The longitudinal speed of sound we want: a search through crystals of three elements

The question is which of 12 crystals of three elements has a longitudinal speed of sound of 6.68 km/s, within 0.10 km/s. I calculate the longitudinal speed of sound with SevenNet-0 in SevenNet 0.13.0, one candidate at a time. From earlier calculations, the candidates have the following values of mean nearest-neighbour distance.

| candidate | structure | mean nearest-neighbour distance (Å) |
|---|---|---|
| ThWB4 | Cmmm | 2.059 |
| Mg2Zn3O5 | Cm | 1.995 |
| NiAgSn2 | P-3m1 | 2.662 |
| TaNbCo4 | F-43m | 2.517 |
| YGa3O6 | R3 | 1.985 |
| Ga4P3F3 | Cm | 2.100 |
| LiZnF3 | Pnma | 1.979 |
| ScAl3O6 | R3 | 1.898 |
| TaCo2Ni | R-3m | 2.486 |
| TaNbP2 | Imm2 | 2.527 |
| CaRuO3 | cubic perovskite | 2.130 |
| CuAgCl2 | P3m1 | 2.390 |

The choice follows a trend from earlier results for crystals of three elements: a larger mean nearest-neighbour distance mostly comes with a lower longitudinal speed of sound.

First comes CuAgCl2. Its longitudinal speed of sound is 3.45 km/s.

Too low, so I move to a smaller mean nearest-neighbour distance. ScAl3O6 has 1.898 Å and comes out at 9.41 km/s.

From the last two results, a straight line gives about 2.123 Å for the mean nearest-neighbour distance. I take CaRuO3 (2.130 Å), the nearest candidate left, and get 6.64 km/s.

This lies within the tolerance, so the search ends with this crystal after three runs.